# Search over pressure for the target width of the top valence band of SiGe (wurtzite)

We looked for the pressure at which the width of the top valence band of SiGe (wurtzite) comes to 4.59 eV, allowing a tolerance of 0.04 eV. Each run used r2SCAN in the unnamed code. Bear in mind that we can only look at -2, -1, 0, 0.9, 2.1, 4.5, 15, 22.5 and 30 GPa, since those are the settings for which runs can be done here.

The search begins at 0 GPa, which gives 3.59 eV. This falls short of the target, but a single run cannot tell which way to go. A second run at 0.9 GPa gives 3.64 eV. A straight line through the last two runs reaches the target at about 18.00 GPa. The nearest available setting is 15 GPa, which gives 4.20 eV. A straight-line estimate through the last two runs lands at about 24.82 GPa. Since 22.5 GPa is the nearest available setting, that was run next, giving 4.45 eV. From the last two runs, a linear estimate places the target at about 26.70 GPa. At 30 GPa, the closest available setting, the result is 4.67 eV. The search ends without a match. Settings 22.5 GPa and 30 GPa sit next to each other and bracket the target of 4.59 eV, yet both miss it by more than the tolerance. Of the two, 30 GPa comes closest at 4.67 eV, and linear interpolation puts the target at roughly 27.27 GPa.